**Finding the pressure at which Co3Pt (Cu3Au type) reaches a target change in volume per atom**

To locate the pressure at which Co3Pt (Cu3Au type) attains a change in volume per atom of −4.4 % within 0.3 %, we performed PBEsol calculations in VASP 6.6.1 at several settings. The setup permits computations at 5, 10, 15 and 20 GPa, and no further settings are included in the series.

Starting at 5 GPa, we obtain −2.0 %. With the first run placed at the outermost setting and its result above the target, every remaining candidate lies on one side. The next step is 10 GPa, and it gives −3.7 %. Moving on in the same direction, as the last step did not go far enough, we calculate at 15 GPa and obtain −5.3 %. Between the neighbouring settings 10 GPa and 15 GPa the result passes the target of −4.4 %, but neither lies within the tolerance, so no setting is found. The nearest is 10 GPa, which gives −3.7 %. A linear interpolation between the two results reaches the target at roughly 12.2 GPa.